At which biaxial strain in the (0001) plane does the mean nearest-neighbour distance of ZrSe2 (CdI2 type) reach 2.7179 Å, within 0.0010 Å? This section answers the question with r2SCAN+rVV10 calculations in VASP. Calculations are available at 0, +1, +2 and +3 % and at no other settings.

A first calculation at 0 % yields 2.6935 Å. To correct a value that is too low, we use the fact that stretching a crystal usually moves its atoms apart. This leads to +2 %, and the run gives 2.7095 Å. The last two runs define a straight line, which crosses the target at about +3.1 %. At +3 %, the nearest available setting, the result is 2.7176 Å. This is within the tolerance, so the search ends after three runs.